### Screening crystals of space group P3m1 for a chosen band gap

Among 9 crystals of space group P3m1, one with a band gap of 0.9 eV, within 0.1 eV, is sought. Candidates are calculated one at a time with revPBE+D3(BJ) in GPAW. Before these calculations, all structures had been relaxed with PBE+D3(BJ). The table lists the known mean atomic mass of every candidate.

```
candidate   mean atomic mass (u)
In2SeS                        85
GaIn3Se3S                     85
Sn2SeS3                       69
Al3B5Sb8                      69
BiSb2S3                       91
Ga2In2SeS3                    68
AgAuBr2                      116
BiSb2Se3                     115
In3B5Sb8                      86
```

Among crystals of space group P3m1, a higher mean atomic mass mostly goes with lower values of band gap, according to earlier results. The search uses this.

The first result, for BiSb2Se3, is 0.0 eV.

The value is too low, so Sn2SeS3 is tried next for its lower mean atomic mass of 69 u. It gives 0.7 eV.

That is too low, so a crystal with a lower mean atomic mass comes next: Ga2In2SeS3, with 68 u. It gives 0.9 eV.

Being close enough to 0.9 eV, this crystal ends the search.